Which of 17 crystals that contain potassium reaches a minimum direct gap of 1.156 eV? A deviation of up to 0.100 eV is accepted. The candidates are calculated one after the other, using PBEsol in VASP 6.6.1.

Earlier calculations give the formation energy for every candidate. The table lists them.

| candidate | formation energy (eV/atom) |
|---|---|
| K2TaPO6 (Fm-3m) | -2.2795 |
| K4TaGaCl12 (R-3m) | -1.6310 |
| K4SnS4 (P-43m) | -0.9609 |
| KNa2IrF6 (Fm-3m) | -2.0476 |
| KInSe2 (I4/mcm) | -0.8845 |
| KCNO (Pbcm) | -1.0093 |
| K2MgZnH6 (Fm-3m) | -0.1870 |
| K5PS4Cl2 (Amm2) | -1.2940 |
| KLaGeO4 (P4/nmm) | -2.4206 |
| KTcS4 (I4_1/a) | -0.4317 |
| K2ScCuI6 (Fm-3m) | -1.2051 |
| K3TaNb2O9 (Cmmm) | -2.6809 |
| K2Hg3Pb2S8 (C2) | -0.3802 |
| KTa3O8 (Pmmn) | -2.8237 |
| KLaBrN (R3m) | -1.4268 |
| K2Se3 (Pnma) | -0.7837 |
| K2HfSb2S6 (P-3) | -0.9912 |

Earlier results for crystals that contain potassium show a trend. Those with a higher formation energy mostly have a smaller minimum direct gap. This guides the choice of candidates.

The first candidate is KLaGeO4. Its minimum direct gap comes out as 2.025 eV. Too high. The next pick is K4TaGaCl12, whose formation energy is higher, at -1.6310 eV/atom. It gives 1.420 eV. A linear estimate from the last two results gives a formation energy of about -1.2864 eV/atom. The closest remaining candidate is K5PS4Cl2, with -1.2940 eV/atom. Its result is 2.789 eV. Against expectation, K5PS4Cl2 moved the result away from the target. The formation energy does not explain everything. Since the value is too high, K2MgZnH6 follows. Its formation energy of -0.1870 eV/atom is higher. The calculation gives 0.818 eV. By a straight line through the last two points, the target needs a formation energy of about -0.3768 eV/atom. Of the remaining crystals, K2Hg3Pb2S8 is closest with -0.3802 eV/atom. It yields 1.195 eV. Its value meets the target of 1.156 eV within the tolerance. The search stops with this crystal.